Which of 10 crystals of space group I-4m2 has a mean nearest-neighbour distance of 2.283 Å, within 0.020 Å? The mean nearest-neighbour distance is calculated with PET-OMat-S in UPET, one candidate at a time.

Known mean atomic masses of the candidates:

\begin{tabular}{lr}
\hline
candidate & mean atomic mass (u) \\
\hline
TiCu2PbO4 & 56 \\
Ga3As2N & 62 \\
NbNiSi2 & 52 \\
Si7C3 & 23 \\
Ga3B2N5 & 30 \\
LiLaV2O7 & 33 \\
CaMgTa2N4 & 60 \\
TaSi2C3 & 46 \\
Al2InSb3 & 89 \\
Zn5Se3S2 & 63 \\
\hline
\end{tabular}

Previous results show that, for crystals of space group I-4m2, the mean atomic masses and mean nearest-neighbour distances mostly rise together: a higher mean atomic mass goes with a larger mean nearest-neighbour distance. The choice was made accordingly.

The search begins with TiCu2PbO4, which gives 2.100 Å.

Below target, hence a candidate with a higher mean atomic mass: Zn5Se3S2 (mean atomic mass 63 u) gives 2.418 Å.

Linear estimate: mean atomic mass about 60 u. The closest remaining candidate is CaMgTa2N4, at 60 u. Result: 2.208 Å.

Too low. Next is Ga3As2N, whose mean atomic mass is higher (62 u). Result: 2.274 Å.

This matches the target within the tolerance, and the search ends with this crystal.